Find one of 10 sulfur-doped crystals that contain chlorine whose maximum gap near the Fermi level is 3.61 eV, within 0.10 eV. You compute the candidates one after another using PBEsol in VASP. The following table shows, for each candidate, the distance to the site's neighbours that earlier calculations report.

```
candidate     crystal structure                                                               defect  mean distance to neighbours (Å)
K2NaCl3                   P-3m1                                            S-doped, cell of 24 atoms                             3.14
BaClF                    P4/nmm                                            S-doped, cell of 24 atoms                             3.25
NaCl                       Immm  S-doped, +0.75% biaxial strain in the (110) plane, cell of 32 atoms                             2.86
Ca3AsCl3                  Pm-3m                                            S-doped, cell of 28 atoms                             2.72
Cs3Sb2Cl9                  P321                                            S-doped, cell of 28 atoms                             2.53
K2BrCl                     R-3m                                            S-doped, cell of 28 atoms                             3.21
Cs2ReCl6                  Fm-3m                                            S-doped, cell of 36 atoms                             2.17
CrH12IN4Cl2                C2/m                                            S-doped, cell of 40 atoms                             2.22
Li5AgCl6                  P-3m1                                            S-doped, cell of 48 atoms                             2.50
Ca6As2Br3Cl3              P-4m2                                            S-doped, cell of 28 atoms                             2.78
```

Past results for sulfur-doped crystals that contain chlorine guide the search. In these crystals a larger distance to the site's neighbours mostly means a larger maximum gap near the Fermi level.

First you compute S-doped Cs2ReCl6 and get 0.51 eV.

Too low, so you choose S-doped K2NaCl3, whose distance to the site's neighbours is larger at 3.14 Å. The calculation gives 3.77 eV.

That is too high, so the next candidate has a smaller distance to the site's neighbours: S-doped Ca6As2Br3Cl3, with 2.78 Å. It gives 1.56 eV.

Since the value falls short of the target, S-doped NaCl comes next, with a larger distance to the site's neighbours of 2.86 Å. It gives 3.60 eV.

That matches the target of 3.61 eV, and the search ends after four runs.